# How to pick, from crystals of space group R-3m, a crystal with a chosen Fermi velocity

Using WC in FLEUR MaX-R8.1, we calculate the Fermi velocity of one candidate at a time, looking among 11 crystals of space group R-3m for one that gives 4.066 ×10⁵ m/s within 0.070 ×10⁵ m/s. The structures used here were relaxed beforehand with LDA, another method.

The table below gives the mean atomic mass of each candidate, which we know beforehand.

| candidate | mean atomic mass (u) |
|---|---|
| W2N | 127 |
| MnNi | 57 |
| Mo2N | 69 |
| NiCu | 61 |
| Ru2N | 72 |
| ZnCu3 | 64 |
| Ta2N | 125 |
| Fe3Co | 57 |
| MnFe3 | 56 |
| Fe3Pd | 68 |
| Fe3Pt | 91 |

Among crystals of space group R-3m, earlier results show that the Fermi velocity is mostly higher when the mean atomic mass is higher. This guides our choice of candidate.

First up is Ta2N, for which we obtain 4.328 ×10⁵ m/s. Too high. The next candidate should have a lower mean atomic mass, so we take Fe3Pt, at 91 u, and get 4.000 ×10⁵ m/s. We are now close enough to the target of 4.066 ×10⁵ m/s, and this crystal is the one we wanted.